This study searches for the biaxial strain in the (010) plane that brings the mean nearest-neighbour distance of Ti3Cr2N5 (C2/m) to 2.03 Å, to within 0.01 Å, using PBEsol calculations in Quantum ESPRESSO 7.5. Runs can be performed at -0.8, 0, +0.8 and +1.6 %, and at no settings in between.

Starting from 0 %, the first result is 2.05 Å. At this point the result is too high. It is known that stretching a crystal usually moves its atoms apart. This points the search toward -0.8 %, where the value is 2.03 Å. The value is close enough to the target, and the search ends after two runs.